The target is a formation energy of -1.267 eV/atom, within 0.080 eV/atom. There are 10 crystals that contain chromium to choose from. Each is calculated in turn with PBE in VASP.

The table below shows the mean nearest-neighbour distance for each candidate. The values come from earlier calculations.

```
candidate   structure  mean nearest-neighbour distance (Å)
Ti2Cr2AlN3     P6_3mc                                 2.13
CsCr2O6         Fd-3m                                 1.98
CrAl3O6            R3                                 1.89
TiCr3Si4           R3                                 2.35
CrNi6Mo        P2_1/m                                 2.48
ZrHfCrN3         P3m1                                 2.18
Mn2Cr2C        P4/mmm                                 2.02
VCrMo4N6         P3m1                                 2.12
Cr6CoCu         P-6m2                                 2.48
TiCrPb2O6      P4/mmm                                 2.11
```

For crystals that contain chromium, earlier results link the mean nearest-neighbour distance and the formation energy. A larger mean nearest-neighbour distance mostly means a higher formation energy. The choice of candidates follows this rule.

The first candidate is CrAl3O6. Its formation energy comes out at -2.738 eV/atom. The value falls short of the target. ZrHfCrN3, whose mean nearest-neighbour distance is larger at 2.18 Å, is calculated next. It gives -1.303 eV/atom. This crystal meets the target. The search took two runs.